The aim is to find, among 14 crystals that contain tin, a crystal whose formation energy is -1.8502 eV/atom to within 0.0900 eV/atom. Candidates were calculated one after another using SevenNet-l3i5 in SevenNet 0.13.0. Values of the mean nearest-neighbour distance from earlier calculations are available for all candidates and are shown in the table.

```
candidate,structure,mean nearest-neighbour distance (Å)
ScTaSn2O6,Pmm2,2.01
Zn5Sn2SeS6,R3m,2.43
Cu2HgSnTe4,Ama2,2.67
Nb6HgSn,Pm-3,2.71
ZrSnO3,R3m,2.10
GeSnSe2,P4/mmm,2.94
Ag5PdSn2,Pmm2,2.88
TiSnO4,I4_1/a,1.91
GeSnTe2,R-3m,3.07
ZrTiSn2O6,P4mm,2.01
LiAgSnN2,P-4m2,2.17
BaSn2PbO6,Pmm2,2.21
Si2SnCO8,P3m1,1.54
CaSnBi2O6,R-3,2.18
```

Earlier results for crystals that contain tin show that those with a larger mean nearest-neighbour distance mostly have a higher formation energy. This tendency guides the choice of the next candidate. The first candidate is TiSnO4, whose formation energy comes out as -2.1994 eV/atom. To raise the result, a candidate with a larger mean nearest-neighbour distance is needed. ZrSnO3, at 2.10 Å, gives -2.4159 eV/atom. The result for ZrSnO3 does not follow the expected trend and moves away from the target. The mean nearest-neighbour distance is therefore only a partial guide, and further candidates are considered. As the result falls short of the target, the search moves to a larger mean nearest-neighbour distance. The next candidate, Zn5Sn2SeS6 (2.43 Å), yields -0.6075 eV/atom. Linear estimate from the last two results: a mean nearest-neighbour distance of about 2.20 Å. The closest remaining candidate is BaSn2PbO6, at 2.21 Å. It gives -1.7729 eV/atom. The result falls within the tolerance, so this crystal is the one that was looked for, and the search ends after four runs.